Matching a wanted effective hole mass within crystals that contain antimony

We want a crystal with an effective hole mass of 0.903 mₑ, give or take 0.080 mₑ, from a set of 14 crystals that contain antimony. Each candidate gets its own PBEsol calculation in the unnamed code.

From earlier calculations, we already know the band gap of every candidate. The table lists them.

```
candidate,band gap (eV)
Ga6SbAsP4 (C222),0.732
LiLuRhSb (F-43m),0.702
Na2BiSbO4 (C2),1.028
ZnSiSbAs (I2_12_12_1),0.312
Cd2BiSbO6 (R3),1.661
Sr2Mg3CdBi2Sb2 (Cm),0.621
ZnSiSb2 (I-42d),0.521
Li9BiSb2 (Immm),0.582
Zn2Si2SbAs3 (C2),0.615
Li9SbAs2 (Immm),0.932
Cs2BiSbO4 (C2),2.264
K2BiSbO4 (C2),1.651
LiYRhSb (F-43m),0.837
Li9Sb2As (Immm),0.761
```

For crystals that contain antimony, the band gap and the effective hole mass have mostly risen together in earlier results. So we pick candidates with that in mind.

The first candidate is Cs2BiSbO4. Its effective hole mass comes out at 3.532 mₑ. That is above the target. A crystal with a smaller band gap should help, so LiYRhSb (0.837 eV) is next, giving 0.313 mₑ. Drawing a straight line through the last two results, the target should lie near a band gap of 1.099 eV. The closest remaining candidate is Na2BiSbO4 (1.028 eV), which gave 0.925 mₑ. Found it after three runs. The search ends.